## A target electron affinity among films that contain aluminium

Question: which of 9 films that contain aluminium has an electron affinity of 4.29 eV, within 0.05 eV? We calculate the electron affinity with PBE+D3(BJ) in VASP, one candidate at a time. Structure relaxation was done separately, with r2SCAN. Here is the band gap of each candidate, known from earlier calculations:

| candidate | crystal structure | film | band gap (eV) |
|---|---|---|---|
| AlGa2Sb2As(010) | Imm2 | 8.6 Å | 0.71 |
| Al5AsP4(100) | Imm2 | 5.8 Å | 0.42 |
| AlP(110) | zinc blende | 17.4 Å | 1.20 |
| AlGaInAs3(11-20) | P3m1 | 4.1 Å | 1.76 |
| Al4GaSb5(11-20) | R3m | 4.3 Å | 1.40 |
| AlGa2InSb4(11-20) | R3m | 11.0 Å | 0.59 |
| Al4Sb3As(11-20) | R3m | 4.3 Å | 1.60 |
| Al5SbAs3P(11-20) | R3m | 6.1 Å | 0.18 |
| AlInSbP(11-20) | R3m | 8.6 Å | 1.14 |

Earlier results for films that contain aluminium show that those with a larger band gap mostly have a smaller electron affinity. That guides the choice here.

Al4GaSb5(11-20) first. Its electron affinity is 3.68 eV.

Since that is too low, we pick a crystal with a smaller band gap, namely AlGa2Sb2As(010) at 0.71 eV. It gives 3.93 eV.

The result is below the target, so we move to a smaller band gap. Al5AsP4(100) has 0.42 eV and gives 5.07 eV.

The last two results, on a straight line, point to a band gap of about 0.62 eV. AlGa2InSb4(11-20) is closest with 0.59 eV and gives 4.00 eV.

After four runs, the search ends without a match. The rule behind the search, together with the results, puts the band gap of the wanted crystal between 0.42 eV and 0.59 eV, and no candidate we have not yet tried lies in that interval. The nearest result was for AlGa2InSb4(11-20), with 4.00 eV.